Selecting from crystals that contain arsenic by band gap

A band gap of 0.316 eV, within 0.050 eV, is sought among 8 crystals that contain arsenic, calculating the candidates one by one with LDA in FLEUR MaX-R8.1. Before these calculations, the structures were relaxed with r2SCAN. The mean atomic mass of each candidate is already known and is listed below.

| candidate | mean atomic mass (u) |
|---|---|
| AlIn2As3 (P3m1) | 80 |
| CaZn2As2 (P-3m1) | 64 |
| Al4AsP3 (Amm2) | 34 |
| Ba2Cu2AsP (P-6m2) | 85 |
| In2AsP (P-4m2) | 84 |
| Cs5Cd2As3 (I4/mmm) | 111 |
| Al2GaAsP2 (I-4m2) | 43 |
| Mg3As2 (Pn-3m) | 45 |

In crystals that contain arsenic, as earlier results show, the band gap mostly falls as the mean atomic mass rises, being smaller where the mean atomic mass is higher, and the choice follows this.

1. For Cs5Cd2As3, the first candidate, the band gap comes out as 0.000 eV.
2. The result is too low, which points to a lower mean atomic mass. The next candidate is therefore In2AsP, with a mean atomic mass of 84 u, and it gives 0.000 eV.
3. Since the result is too low, CaZn2As2 is taken next, with its lower mean atomic mass of 64 u. It gives 0.293 eV.

The crystal sought is thus found, its value meeting the target of 0.316 eV within the tolerance.